**Screening crystals that contain gallium by formation energy**

We search among 11 crystals that contain gallium for one with a formation energy of -0.78 eV/atom within 0.03 eV/atom, computing one candidate at a time with LDA in SIESTA 5.4.2.

We start from the mean atomic mass, which is known for all candidates:

| candidate | structure | mean atomic mass (u) |
|---|---|---|
| Al4GaAs5 | Imm2 | 55 |
| GaHF2 | P4/mmm | 27 |
| Ga2SbP | R3m | 73 |
| Ga2In4Sb3As3 | Pmn2_1 | 99 |
| GaAs | wurtzite | 72 |
| Al2Ga2As3P | Pm | 56 |
| GaAs | NiAs type | 72 |
| GaSe | P6_3/mmc | 74 |
| GaS | rock salt | 51 |
| Ga4Bi2AsP | Cm | 100 |
| AlGa2SbAs2 | I-4m2 | 73 |

Earlier results indicate that, among crystals that contain gallium, the formation energy is mostly higher when the mean atomic mass is higher. We let this guide the search. We begin with Ga2SbP and find -0.18 eV/atom. The result lies above the target. We move to a lower mean atomic mass and choose GaS (rock salt) (51 u), which yields -0.58 eV/atom. This is too high, so we take a crystal with a lower mean atomic mass next: GaHF2, whose mean atomic mass is 27 u. It gives -1.84 eV/atom. The search ends here without a match. The results so far and the search rule place the wanted mean atomic mass between 27 u and 51 u, but none of the untried candidates falls in that range. The closest value comes from GaS (rock salt), at -0.58 eV/atom.